For Sn2AsI (Pmc2_1), we seek the strain along [001] under uniaxial stress that brings the density to 5.800 g/cm³, allowing a deviation of 0.005 g/cm³. The values come from VASP calculations with rev-vdW-DF2. Calculations are available at -2.4, -1.6, -0.8 and 0 % and at no other settings.

We begin at 0 %, where the calculation yields 5.754 g/cm³.

So far the result is too low. It is known that stretching a crystal usually lowers its density, and this points the search toward −1.6 %. The value there is 5.810 g/cm³.

The target lies between the results at −1.6 % and 0 %, so the next run is at −0.8 %, between the two. It gives 5.783 g/cm³.

The neighbouring settings −1.6 % and −0.8 % bracket the target of 5.800 g/cm³, yet neither result lies within the tolerance. The closer of the two is −1.6 %, with 5.810 g/cm³. A straight line between the two results reaches the target at about −1.30 %.